### Target Debye temperature within a set of crystals of space group Cmmm that contain tungsten

Using r2SCAN in the unnamed plane-wave code, we calculate the Debye temperature of 10 crystals of space group Cmmm that contain tungsten one by one until one reaches 291.76 K within 10.00 K.

Earlier calculations give the following volume per atom for the candidates:

| candidate | volume per atom (Å³) |
|---|---|
| LuWO4 | 12.53 |
| VWSi4 | 13.03 |
| TaAl6W | 15.24 |
| NbW | 16.76 |
| NbAl6W | 15.28 |
| TaW3 | 16.33 |
| NbWSi4 | 13.98 |
| W2MoO9 | 14.91 |
| ZrW | 18.45 |
| WMo2O9 | 14.89 |

Earlier results for crystals of space group Cmmm that contain tungsten show that those with a larger volume per atom mostly have a lower Debye temperature. This guides the choice.

The first candidate is LuWO4, with a Debye temperature of 431.06 K. Too high. We move to a larger volume per atom and take WMo2O9 (14.89 Å³), which gives 655.68 K. WMo2O9 breaks the rule of thumb, moving the result away from the target. So volume per atom is not all that counts, and the search goes on. Since the value is too high, we pick ZrW, whose volume per atom is larger at 18.45 Å³. The result is 249.21 K. The result is below the target, so the next candidate has a smaller volume per atom. NbW, at 16.76 Å³, gives 295.87 K. This crystal fits the target within tolerance, so the search stops here.